Among 13 crystals of space group P4/mmm, which has an elastic constant C33 of 278 GPa, within 20 GPa? To find out, we calculated the elastic constant C33 of one candidate at a time with PET-OMAD-S in UPET 0.3.1.

From earlier calculations, the mean nearest-neighbour distance of each candidate is known. We list these values here.

```
candidate  mean nearest-neighbour distance (Å)
TiTa2Ru3                                  2.68
Zr2CN                                     2.30
PdPt                                      2.75
Cu2AgPd                                   2.64
Al6CuAg                                   2.75
ZrHfGe2                                   2.69
Au4BN2Cl                                  1.99
NbW3                                      2.76
TiTaCN                                    2.16
WMoSi4                                    2.59
InTlSeS                                   2.86
InPt5P                                    2.53
CaPbTe2                                   3.19
```

The choice is guided by earlier results for crystals of space group P4/mmm: those with a larger mean nearest-neighbour distance mostly have a lower elastic constant C33.

1. The first candidate is Al6CuAg, whose elastic constant C33 comes out as 141 GPa.
2. Since the result is too low, we moved to a smaller mean nearest-neighbour distance and calculated InPt5P (2.53 Å), obtaining 319 GPa.
3. A straight line through the last two results puts the target at a mean nearest-neighbour distance of about 2.58 Å. Of the candidates left, WMoSi4 comes nearest (2.59 Å), and it gives 496 GPa.
4. The rule of thumb fails for WMoSi4, whose result lies further from the target. The mean nearest-neighbour distance alone does not determine the outcome, so we proceed with further candidates. Since the result is too high, we moved to a larger mean nearest-neighbour distance and calculated ZrHfGe2 (2.69 Å), obtaining 292 GPa.

This crystal therefore meets the requirement, and no further candidates need to be calculated.